Finding the strain along [001] under uniaxial stress that gives SiC (zinc blende) a chosen volume per atom

Suppose we need the volume per atom of SiC (zinc blende) to be 10.27 Å³, to within 0.01 Å³. At which strain along [001] under uniaxial stress does that happen? Calculations with PBEsol in GPAW can tell us. In this tutorial, the only settings we can run are -3, -2, -1 and 0 %.

At -2 %, the first run comes out at 10.30 Å³. So far the value is too high. Since stretching a crystal usually gives it more volume, the next setting should lie on the side this points to, so we try -3 %. It gives 10.25 Å³. The search ends without a match. The target of 10.27 Å³ lies between the results for -3 % and -2 %, which are neighbouring settings, but neither result is within the tolerance. The closer one is -3 %, with 10.25 Å³. A straight line between the two results reaches the target at about -2.6 %.